In this section, the pressure was sought at which the minimum direct gap of NaBiS2 (R-3m) reached 1.570 eV to within 0.005 eV. The runs were made with PW91 in FLEUR MaX-R8.1. All structures used here had first been relaxed with PBEsol. Calculations could be performed at 0, 1.5, 3 and 4.5 GPa, and at these settings alone.

At 0 GPa, the first calculation yielded 1.635 eV. The first run used the extreme setting at one end of the available range, and its value was already too high. Only settings on one side of it could therefore bring the value down, and the next run used 1.5 GPa, which gave 1.602 eV. By a linear estimate through the last two points, the target lay at about 3.0 GPa. At 3 GPa, the nearest setting that could be used, the result was 1.568 eV. This result met the target of 1.570 eV within the tolerance, which ended the search after three runs.